For BaSrTi2O6 (P4/mmm), the biaxial strain in the (001) plane was varied to bring the in-plane stress to 2.561 GPa, within 0.600 GPa. Each run was an LDA calculation in VASP. Because runs were possible at -1.5, -0.75, +0.75 and +1.5 % only, the search was restricted to this set of settings.

A first run was made at +1.5 %. It gave 5.596 GPa. At this point the value was too high. From physics, more stretching needs more tensile stress. Following this, +0.75 % was run next and gave 2.919 GPa. The result was within the tolerance, and the search ended here after two runs.